Using MACE-MPA-0 in MACE, I calculate the maximum zone-centre phonon frequency without LO shift of one candidate at a time, looking among 10 crystals of space group P2_1 for a value of 619 cm⁻¹ within 20 cm⁻¹. Earlier calculations give the mean nearest-neighbour distance of each candidate:

```
candidate  mean nearest-neighbour distance (Å)
CoAuAs2S2                                2.355
CoPtSiGe                                 2.356
GaRu2P                                   2.346
InNi2Sb                                  2.591
FePdSi2                                  2.350
SiGeS4                                   2.166
Al2NiPt                                  2.483
CoPtSi2                                  2.370
TiNbNO3                                  1.982
NbAlO4                                   1.927
```

Among crystals of space group P2_1, a larger mean nearest-neighbour distance has mostly gone with a lower maximum zone-centre phonon frequency without LO shift in earlier results. This guides which candidate I try next. My first run is for GaRu2P. The maximum zone-centre phonon frequency without LO shift is 373 cm⁻¹. Below the target, so the next candidate should have a smaller mean nearest-neighbour distance. TiNbNO3, at 1.982 Å, gives 709 cm⁻¹. Too high. I pick SiGeS4, with a larger mean nearest-neighbour distance of 2.166 Å, and get 455 cm⁻¹. After three runs, I find no untried candidate with a mean nearest-neighbour distance between 1.982 Å and 2.166 Å, which is the range where the results so far and the search rule place the wanted crystal. The closest result was that of TiNbNO3, at 709 cm⁻¹.